The question here is at which strain along [010] under uniaxial stress the volume per atom of GaInSeS2 (Cmc2_1) reaches 22.322 Å³, within 0.020 Å³. We answer it with LDA calculations in CP2K. Keep in mind that runs are possible only at -2.25, -1.5, -0.75 and 0 %, and at no other setting.

The first run is at 0 %, and it gives 22.485 Å³. The value so far is too high. We know that stretching a crystal usually gives it more volume, so the next setting should be on the side this points to. That is −0.75 %, and it gives 22.365 Å³. We moved in the right direction but fell short. The next run is further on, at −1.5 %, and gives 22.245 Å³. There is no setting left to try. Between −1.5 % and −0.75 %, which are neighbours, the result passes 22.322 Å³, but both runs fall outside the tolerance. We report −0.75 % as the closest, with 22.365 Å³, and note that a straight line between the two results gives about −1.02 %.

For reference, the table collects all of those runs in sequence.

| strain (%) | volume per atom (Å³) |
|---|---|
| 0 | 22.485 |
| −0.75 | 22.365 |
| −1.5 | 22.245 |